# Matching a target density within crystals that contain carbon

Which of 13 crystals that contain carbon reaches a density of 15.7 g/cm³ within 0.2 g/cm³? We answer this by calculating each candidate in turn with MACE-MPA-0 in MACE 0.3.16.

The table lists the mean atomic mass of each candidate, which is already known.

| candidate | structure | mean atomic mass (u) |
|---|---|---|
| TaW2CN2 | P3m1 | 98.1 |
| TaCrAlC | P-3m1 | 68.0 |
| Hf4Al2CO | P-3m1 | 99.5 |
| Zr6C5N | P-31m | 51.8 |
| Cr4BC | I422 | 38.5 |
| HfTiWC2 | R3m | 86.8 |
| LaRh2B2C | I4/mmm | 63.1 |
| TiNb4CN4 | P3m1 | 48.8 |
| Si4Ge3C | Amm2 | 42.8 |
| SnC | zinc blende | 65.4 |
| TaNb2C3 | Cmmm | 67.1 |
| Ni6BC2 | P-62m | 43.0 |
| Ge3Sn5C4 | P3m1 | 71.6 |

Earlier work on crystals that contain carbon shows the density mostly rising together with the mean atomic mass, so candidates with a higher mean atomic mass are expected to have a higher density.

Our first calculation, on TiNb4CN4, returns 7.5 g/cm³. The result falls short of the target. We therefore pick TaW2CN2, whose mean atomic mass is higher at 98.1 u, and obtain 15.6 g/cm³. With this result the search finds its crystal and stops after two runs.